## Matching a target density in MgCuBi (half-Heusler) by varying the biaxial strain in the (110) plane

The density of MgCuBi (half-Heusler) is to be brought to 7.597 g/cm³, within 0.010 g/cm³. The required biaxial strain in the (110) plane is found by runs with r2SCAN, done in the unnamed code. Calculations can be carried out at 0, +0.75, +1.5 and +2.25 %, and at no other settings.

The first run is made at 0 %. It gives 7.669 g/cm³.
The present value is too high. The side to search is set by a known relation: stretching a crystal usually lowers its density. Accordingly +0.75 % is used. It yields 7.593 g/cm³.
This lies within the tolerance of the target. The search is finished after two runs.